Calculations with PET-OMat-S+D3(BJ) in UPET are used to identify which of 11 crystals of space group Cm has a minimum optical phonon frequency of 20.4 cm⁻¹, within 2.0 cm⁻¹. The candidates are treated one at a time. For each candidate, the volume per atom has been obtained in earlier calculations. These values are as follows.

| candidate | volume per atom (Å³) |
|---|---|
| Ga2In4As3P3 | 25.10 |
| Cd5SnSeS5 | 25.89 |
| Sc2AlIn2N5 | 11.24 |
| Al2In4SbAs5 | 27.47 |
| AlGa2As3 | 22.89 |
| AlB5SbN5 | 13.34 |
| TiZnWO6 | 11.99 |
| In4Bi2Te8Se | 30.70 |
| Ga5As4P | 22.36 |
| In5As4P | 27.95 |
| Ga2Sb2Te3S3 | 27.23 |

In earlier results for crystals of space group Cm, the volume per atom and the minimum optical phonon frequency mostly move in opposite directions: a larger volume per atom goes with a lower minimum optical phonon frequency. This is used to select candidates.

The first crystal calculated is In5As4P, with the result 45.6 cm⁻¹.

This is too high, so a crystal with a larger volume per atom is taken next: In4Bi2Te8Se, whose volume per atom is 30.70 Å³. It gives 18.6 cm⁻¹.

Having reached the target after two runs, the search ends with this crystal.